The question is which of 9 crystals of the Cu3Au type has a Young's modulus of 26.8 GPa, within 4.0 GPa. The Young's modulus is calculated for one candidate at a time with SevenNet-0 in SevenNet 0.13.0.

For each candidate, volume per atom is already known from earlier calculations and is listed here:

| candidate | volume per atom (Å³) |
|---|---|
| NiCu3 | 11.6 |
| NiPt3 | 14.6 |
| Al3Ni | 14.2 |
| Pd3Pt | 15.5 |
| InAg3 | 19.0 |
| Mg3In | 22.8 |
| TiAl3 | 15.8 |
| MnPd3 | 15.2 |
| NbZn3 | 15.4 |

Since earlier results for crystals of the Cu3Au type show that a lower Young's modulus is mostly found together with a larger volume per atom, the candidates were chosen accordingly.

For NiCu3, taken as the first candidate, 114.6 GPa is obtained. The value is too high. A candidate with a larger volume per atom, TiAl3 at 15.8 Å³, was calculated next and yields 29.0 GPa. This crystal is thus the one that was sought, found after two runs.